We look for a crystal among 14 crystals that contain oxygen with a density of 9.818 g/cm³, to within 0.300 g/cm³. Each run covers one candidate, with PBE in the unnamed code. The mean atomic mass of each candidate is already known:

| candidate | structure | mean atomic mass (u) |
|---|---|---|
| Zn4BeO | P6/mmm | 47.76 |
| CaO | CsCl type | 28.04 |
| Zr2TiO6 | C2/m | 36.26 |
| YZr2O2 | P6/mmm | 60.67 |
| CaO | P3_212 | 28.04 |
| LaNbO | P4mm | 82.61 |
| KGeO | P6mm | 42.58 |
| Mg3ZnO4 | P4/mmm | 25.29 |
| Au3ClO | Pm-3m | 128.47 |
| Hg3O2 | R-3c | 126.75 |
| MnO | NiAs type | 35.47 |
| SnBi2O4 | spinel | 85.81 |
| Nb3Si2O | I4/mmm | 58.48 |
| Al3BiO | P4/mmm | 61.19 |

Among crystals that contain oxygen, a higher mean atomic mass has mostly gone with a higher density in earlier results, and the choice follows this. We start with LaNbO. Its density comes out as 7.884 g/cm³. This is too low, so next is a crystal with a higher mean atomic mass: Hg3O2, with 126.75 u. It gives 9.659 g/cm³. This crystal fits the target within tolerance, so the search stops here.